This search covers 11 crystals of two elements and targets a volume per atom of 28.57 Å³ within 0.50 Å³. The volume per atom is calculated for each candidate in turn, with PBE in VASP. For all candidates, the mean atomic mass is known in advance:

```
candidate	mean atomic mass (u)
ZrC (zinc blende)	52
Al2Fe (P4/mmm)	37
PrTl3 (Cu3Au type)	189
PdTe2 (CdI2 type)	121
Si5Sn3 (Cm)	62
Al2In (I4/mmm)	56
PtGe (zinc blende)	134
AgMo4 (Fmmm)	98
VO2 (I4/m)	28
Cu2Au (CdI2 type)	108
VN (NiAs type)	32
```

Since earlier results for crystals of two elements mostly pair a higher mean atomic mass with a larger volume per atom, we choose candidates accordingly. We start with AgMo4, which gives 16.16 Å³. Since the value falls short, we try PrTl3, whose mean atomic mass is higher at 189 u. It gives 28.66 Å³. With this result the crystal meets the target of 28.57 Å³, and we stop after two runs.